At which strain along [001] under uniaxial stress does the volume per atom of NiPdGe2 (P2_1/m) come to 14.688 Å³, within 0.008 Å³? This question is addressed by r2SCAN calculations performed with the unnamed code. The settings considered here are limited to -3.6, -2.4, -1.2 and 0 %.

An initial run at 0 % yields 14.746 Å³. The result to date is too high. It is established that stretching a crystal usually gives it more volume, so the search continues with −2.4 %, for which a value of 14.638 Å³ is obtained.

A linear estimate based on the last two runs places the target near −1.3 %. The closest setting available is −1.2 %, which yields 14.689 Å³. The target is reproduced within the tolerance, and the search terminates at this point.